Calculations with rev-vdW-DF2 in CP2K 2026.2 are carried out at several values of the pressure until the density of CuAu2Sn (Heusler) lies within 0.04 g/cm³ of 13.45 g/cm³. The settings open to calculation are restricted to 0, 2, 4 and 6 GPa.

Starting at 0 GPa, one obtains 12.97 g/cm³. Given that pressure raises the density, a value that is too low points towards 4 GPa. The run at that setting gives 13.46 g/cm³. This falls within the tolerance of the target, so the search ends.